# Selecting a crystal from crystals that contain zinc by its bulk modulus

In this section I try to find which of 10 crystals that contain zinc has a bulk modulus of 117.1 GPa to within 3.0 GPa, calculating the bulk modulus of one candidate after another with PBEsol in the unnamed plane-wave code. The table below gives the mean nearest-neighbour distance for each candidate, taken from earlier calculations.

```
candidate   structure  mean nearest-neighbour distance (Å)
MgZn4O5          C2/m                                2.116
Zn3Te2S          P3m1                                2.471
MgZn3Se4         P3m1                                2.453
ZnIn2        fluorite                                2.816
Mg2Zn2CdS5      I-4m2                                2.386
ZnCdSi2As4        I-4                                2.405
CaZnO2           P3m1                                2.036
Zn2GePbP4         I-4                                2.378
Zn2CdTe3       P6_3mc                                2.658
Zn6Te2Se3S         P1                                2.458
```

Since earlier results for crystals that contain zinc show that a larger mean nearest-neighbour distance generally comes with a lower bulk modulus, this was used as a guide in the search. The first candidate is MgZn3Se4, whose bulk modulus comes out as 59.5 GPa. As this is too low, a crystal with a smaller mean nearest-neighbour distance was needed, so MgZn4O5 (mean nearest-neighbour distance of 2.116 Å) came next and gave 180.2 GPa. According to a straight line through the last two results, a mean nearest-neighbour distance of about 2.292 Å should meet the target. The closest of the remaining crystals is Zn2GePbP4, with 2.378 Å, which gives 72.8 GPa. After three runs, the search ends without a match. Judging from the results so far and the rule that guided the search, the crystal we are looking for should have a mean nearest-neighbour distance between 2.116 Å and 2.378 Å, yet none of the candidates still untried falls in that range. The closest result came from Zn2GePbP4, with 72.8 GPa.